**Screening films that contain nitrogen for a set ionisation energy**

Among 9 films that contain nitrogen, we search for one with an ionisation energy of 2.8 eV, within 0.1 eV, calculating each candidate in turn with r2SCAN in VASP 6.6.1.

The table below shows the band gap of every candidate, taken from earlier calculations.

| candidate | crystal structure | film | band gap (eV) |
|---|---|---|---|
| NbN(110) | I4_1md | 17.5 Å | 0.4 |
| GaAlN2(001) | – | 8 Å, Ga at the surface | 1.2 |
| Sc2AlN3(001) | C2/m | 5.9 Å | 2.0 |
| Sc3InN4(100) | I4/mmm | 6.8 Å | 1.7 |
| ZnGeN2(11-20) | R3m | 8.0 Å | 0.6 |
| La2BiN(100) | P4/nmm | 4.8 Å | 0.9 |
| CaLiN(010) | Pnma | 7.3 Å | 1.0 |
| KCSN(010) | Pbcm | 13.1 Å | 4.7 |
| Ti2N2O(010) | Cc | 10.2 Å | 1.9 |

Earlier results for films that contain nitrogen show that those with a larger band gap mostly have a higher ionisation energy as well. This trend guides the choice of candidates.

La2BiN(100) goes first, with an ionisation energy of 3.2 eV. Since the value lies above the target, we choose ZnGeN2(11-20) for its smaller band gap, 0.6 eV. Its result is 5.6 eV. The value for ZnGeN2(11-20) moves the wrong way. Other factors besides the band gap are at work, so we keep searching. Since the value lies above the target, we choose NbN(110) for its smaller band gap, 0.4 eV. Its result is 2.9 eV. With that, the search finds its crystal and ends.